The following runs, performed with rev-vdW-DF2 in CP2K, seek the pressure that brings the density of Ni7PtSi8 (Cm) to 7.14 g/cm³, with a tolerance of 0.01 g/cm³. Calculations are available only at the following settings: 0, 2.5, 5 and 7.5 GPa.

At 0 GPa, the initial calculation yields 6.86 g/cm³. So far the result is too low. It is known that pressure raises the density. The search therefore moves to 2.5 GPa, which yields 6.96 g/cm³. From the last two runs, a linear estimate puts the target at about 7.0 GPa. Of the settings available, 7.5 GPa lies closest, and there the result is 7.15 g/cm³. This value meets the target of 7.14 g/cm³ within the tolerance, which concludes the search.